Among 11 crystals that contain antimony, we are looking for one whose effective electron mass is 0.305 mₑ, to within 0.060 mₑ. Each candidate is calculated in turn with LDA in CP2K 2026.2. The crystal structures had been relaxed beforehand with PBEsol. The table below gives the minimum direct gap for each candidate, taken from earlier calculations.

```
candidate              minimum direct gap (eV)
CaMg2Sb2 (P-3m1)                         1.274
LaSb5O12 (R-3m)                          3.130
Al2Ga3Sb4As (Cm)                         0.372
LaSb3O8 (Cm)                             2.062
TiCoSb (half-Heusler)                    1.798
Cd2Si2Sb3P (C2)                          0.409
Al6Sb5As (Pm)                            0.709
CuSbS2 (R3m)                             1.031
Al3SbAs2 (P3m1)                          0.356
Ga5SbAs2P2 (Cm)                          0.338
AlSbO4 (P3_121)                          2.692
```

For crystals that contain antimony, earlier results point to a simple trend: the minimum direct gap and the effective electron mass tend to rise together, so a larger minimum direct gap mostly means a larger effective electron mass. That trend guides our choice. The search opens with LaSb3O8, whose calculated effective electron mass is 1.483 mₑ. The value lies above the target, so we turn to Al2Ga3Sb4As, whose minimum direct gap of 0.372 eV is smaller. It comes out at 0.032 mₑ. From a straight line through the previous two results, the target should sit at a minimum direct gap near 0.690 eV. The best match left is Al6Sb5As, whose minimum direct gap is 0.709 eV, and it gives 0.127 mₑ. Drawing a straight line through the last two results, we expect the target near a minimum direct gap of 1.340 eV. The closest remaining candidate is CaMg2Sb2, at 1.274 eV, which gives 0.271 mₑ. With that, this crystal meets the target of 0.305 mₑ, and no further candidates need checking.